### Which biaxial strain in the (100) plane gives SiGeO4 (P-42_1m) the minimum direct gap we want?

The task is to find the biaxial strain in the (100) plane at which SiGeO4 (P-42_1m) has a minimum direct gap of 3.942 eV, within 0.030 eV, using LAK calculations in VASP 6.6.1. Before these calculations, the crystal structures had been relaxed with PBEsol. Here the choice is restricted: a run can be set up at -1.6, -0.8, 0, +0.8 and +1.6 %, but nowhere else.

To begin with, a calculation at 0 % yields 4.094 eV. Too high, then. To learn which way the value moves, a second calculation at −1.6 % follows, and it yields 4.452 eV. A straight line through the last two runs reaches the target at about +0.68 %. The nearest available setting is +0.8 %, which gives 3.936 eV. With that, the target of 3.942 eV is met within the tolerance after three runs.